Screening of films that contain silicon for a target ionisation energy

Calculations with PBEsol in GPAW 26.7.0 are performed on one candidate at a time to find which of 8 films that contain silicon has an ionisation energy of 4.824 eV, within 0.100 eV. Prior to these calculations, the structures were relaxed with r2SCAN.

Values of the band gap are available from earlier calculations for all candidates and are collected in the table below.

```
candidate      crystal structure              film  band gap (eV)
SiO2(001)               P4_12_12             7.1 Å            4.0
TiSiO4(010)                 Cmmm             9.4 Å            0.5
Si5Sn(11-20)                P3m1   4.0 Å, H-capped            2.1
LiSi2N3(110)              Cmc2_1            13.8 Å            3.7
Rb2SiF6(110)               Fm-3m            12.2 Å            6.7
HfSiC2(11-20)                R3m             8.2 Å            0.7
Si2Sn(100)                 I-4m2   4.1 Å, H-capped            1.4
Si3Sn(010)                  Fmm2  19.3 Å, H-capped            0.3
```

Among films that contain silicon, a larger band gap has been found in earlier results to go mostly with a higher ionisation energy, and the selection was guided accordingly.

The search is begun with HfSiC2(11-20), giving 3.844 eV.

This result is too low, so a crystal with a larger band gap is taken next: Si5Sn(11-20), with a band gap of 2.1 eV. It gives 4.980 eV.

A straight-line estimate through the latest two results gives a band gap of about 1.9 eV. Of the candidates not yet calculated, Si2Sn(100) lies nearest, at 1.4 eV, and yields 4.719 eV.

No further crystal was identified. From the results obtained so far and the rule used to guide the search, the desired crystal is expected to have a band gap between 1.4 eV and 2.1 eV, yet none of the remaining candidates falls in this interval. The closest value was found for Si2Sn(100), at 4.719 eV.